Goal: find among 10 crystals of space group P4/mmm that contain rhodium one with a Debye temperature of 557.3 K within 8.0 K. Candidates are calculated one after another using MACE-MPA-0 in MACE.

The following table gives the volume per atom of each candidate. All values come from earlier calculations.

| candidate | volume per atom (Å³) |
|---|---|
| TaCo2Rh | 13.135 |
| AgRh3 | 15.036 |
| Ti5Al6Rh | 15.774 |
| GaRh5P | 14.230 |
| Co2RhW | 12.689 |
| TaAl2Rh | 15.186 |
| Al2CoRh | 12.597 |
| Al2RhIr | 13.566 |
| Ti2NiRh | 14.307 |
| Al2RhRu | 13.550 |

For crystals of space group P4/mmm that contain rhodium, earlier results link volume per atom and Debye temperature. A larger volume per atom mostly means a lower Debye temperature. The next candidate is chosen on that basis.

The search starts with Ti5Al6Rh, which gives 530.1 K. Too low. So the next pick has a smaller volume per atom. TaAl2Rh, with 15.186 Å³, gives 344.5 K. TaAl2Rh went the wrong way. So the volume per atom alone does not decide the result. The search continues. To raise the result, Co2RhW is taken next, with a smaller volume per atom of 12.689 Å³. It gives 492.3 K. That is too low. Next comes a crystal with a smaller volume per atom: Al2CoRh, at 12.597 Å³. It gives 553.5 K. This crystal fits. The search is complete after four runs.